# Finding a crystal with a set work function among films that contain silicon

Of 11 films that contain silicon, we looked for one with a work function of 4.65 eV to within 0.05 eV, calculating the work function with PBEsol in GPAW for one candidate at a time. Each candidate's mean nearest-neighbour distance, taken from earlier calculations, is given in the table.

```
candidate        crystal structure   film  mean nearest-neighbour distance (Å)
Ru2SiGe(100)                  P2_1  4.8 Å                                 2.42
VW2Si6(010)                   Immm  7.8 Å                                 2.52
HfPdSi(010)                   Pnma  3.9 Å                                 2.55
ZrBeSi(11-20)             P6_3/mmc  9.3 Å                                 2.35
Fe2SiGe(010)                Pmn2_1  5.5 Å                                 2.37
Ba2SiGe(010)                  Amm2  7.5 Å                                 2.93
FeSi(001)                    P2_13  4.4 Å                                 2.29
TiTaSi2(11-20)               P-6m2  4.4 Å                                 2.55
TiSiGe(010)                   Fdd2  6.5 Å                                 2.59
TiNbSi2Ge2(100)                 C2  4.3 Å                                 2.54
CoSi2(110)                fluorite  7.5 Å                                 2.29
```

Earlier results for films that contain silicon showed that those with a larger mean nearest-neighbour distance mostly had a smaller work function, and this guided the choice.

For the first candidate, TiNbSi2Ge2(100), the work function came out as 4.41 eV. The result was below the target, so Ru2SiGe(100) came next, at a smaller mean nearest-neighbour distance of 2.42 Å. It gave 4.60 eV. This crystal was the one sought, which ended the search.